### Screening crystals of the Cu3Au type for a target maximum zone-centre phonon frequency without LO shift

The task is to find, among 10 crystals of the Cu3Au type, a crystal whose maximum zone-centre phonon frequency without LO shift is 182.77 cm⁻¹ within 6.00 cm⁻¹. Each candidate is calculated in turn with PBE, using Quantum ESPRESSO. The table lists the candidates together with their mean atomic masses, which are already known.

| candidate | mean atomic mass (u) |
|---|---|
| LaIn3 | 121 |
| YIn3 | 108 |
| ScIn3 | 97 |
| CdPt3 | 174 |
| FeNi3 | 58 |
| FeCo3 | 58 |
| CaPb3 | 165 |
| Li3Cu | 21 |
| VZn3 | 62 |
| NiPt3 | 161 |

Earlier results for crystals of the Cu3Au type show that those with a higher mean atomic mass mostly have a lower maximum zone-centre phonon frequency without LO shift. We use this to guide the choice.

1. The search opens with YIn3, which gives 158.00 cm⁻¹.
2. To bring the value up, we move to ScIn3, whose mean atomic mass of 97 u is lower. Its result is 180.04 cm⁻¹.

This crystal is therefore the one we wanted, found after two runs.